In this example we search 9 elemental crystals for an energy of the first bright exciton of 15.448 eV, allowing 0.300 eV, and we calculate the energy of the first bright exciton of one candidate at a time with HSE06+BSE in VASP. Before these calculations were made, the crystal structures had been relaxed with a different method, HSE06+D3.

Earlier calculations provide the refractive index at 589 nm with excitons for each of the candidates, and we collect these values in the table that follows.

| candidate | structure | refractive index at 589 nm, with excitons |
|---|---|---|
| S | P3_221 | 2.6 |
| He | fcc | 1.1 |
| P | R-3m | 2.4 |
| Kr | bcc | 1.5 |
| Kr | hcp | 1.5 |
| Kr | fcc | 1.5 |
| Ne | fcc | 1.2 |
| N | Immm | 1.4 |
| Ar | fcc | 1.4 |

Our choice is guided by earlier results for elemental crystals, in which a higher refractive index at 589 nm with excitons mostly went along with a lower energy of the first bright exciton. Beginning with Ar, we find an energy of the first bright exciton of 7.663 eV. Since the value is too low, the search turns to a lower refractive index at 589 nm with excitons, choosing He (1.1). It gives 15.331 eV. That falls within the tolerance, so the search ends here with this crystal after two runs.